Screening crystals of space group P-6m2 that contain oxygen for a target Young's modulus

The task was to identify which of 13 crystals of space group P-6m2 that contain oxygen has a Young's modulus of 178 GPa within 5 GPa. The Young's modulus was computed successively for individual candidates with SevenNet-0 in SevenNet. As a starting point, the table below lists the volume per atom of each candidate as obtained in earlier calculations.

| candidate | volume per atom (Å³) |
|---|---|
| YSc2AlO6 | 12.6 |
| Mg5HgO6 | 12.7 |
| Y2GaInO6 | 13.7 |
| YTlAgAuO4 | 17.1 |
| Sc2GaInO6 | 12.4 |
| La2ScGaO6 | 14.9 |
| Tl2AgAuO4 | 17.1 |
| LuSc2AlO6 | 12.1 |
| Y2ScAlO6 | 13.0 |
| In2CdSnO6 | 14.2 |
| In2CuSnO6 | 13.0 |
| MgIn2SnO6 | 13.1 |
| ZnCd2O3 | 14.8 |

Earlier results establish a tendency within crystals of space group P-6m2 that contain oxygen: those with a larger volume per atom mostly have a lower Young's modulus. The candidates were chosen with this in mind.

The calculation for Sc2GaInO6, taken first, gives 162 GPa. The value lies below the target. The next candidate, LuSc2AlO6, has a smaller volume per atom of 12.1 Å³ and gives 179 GPa. As this value matches the target within the tolerance, the search ends with this crystal, after two runs in total.